**Target density among crystals that contain chlorine**

Which of 9 crystals that contain chlorine has a density of 5.02 g/cm³, within 0.06 g/cm³? The density is calculated with PBE+D3(BJ) in the unnamed plane-wave code, one candidate at a time.

Known mean atomic mass of the candidates:

```
candidate            mean atomic mass (u)
Ti2BrN2Cl (Pmm2)                    39.85
CdBrCl (Cm)                         75.92
CdCl2 (R-3m)                        61.10
Cd3Br2Cl4 (P-1)                     70.98
VClO (Pmmn)                         34.13
SnSbCl (P3m1)                       91.97
CuSbCl4 (P2/m)                      54.52
Cd3Br5Cl (Cm)                       85.80
Zr2AlPd3Cl2 (I-4m2)                 74.95
```

Among crystals that contain chlorine, those with a higher mean atomic mass have mostly had a higher density in earlier results, and the choice of candidates follows this.

The first candidate is CdBrCl, with a density of 4.62 g/cm³. This is too low, so a crystal with a higher mean atomic mass comes next: Cd3Br5Cl, with 85.80 u. It gives 5.00 g/cm³. With the result inside the tolerance of the target, this crystal is the one sought. The search took two runs.